Which share of P replaced by As gives Cd2SiGeP4 (I-4) the formation energy we want

I search for the share of P replaced by As that gives Cd2SiGeP4 (I-4) a formation energy of -0.2320 eV/atom, within 0.0020 eV/atom. The runs use r2SCAN in the unnamed plane-wave code. The available runs cover 0, 25, 50, 75 and 100 %, with nothing in between.

Starting at 75 %, I get a value of -0.1915 eV/atom. Too high so far, and one point does not show which way to move. A second run at 50 % gives -0.2003 eV/atom.

That is the right direction, but not yet far enough. At 0 %, further on, I get -0.2306 eV/atom. That result is close enough to -0.2320 eV/atom, and the search ends after three runs.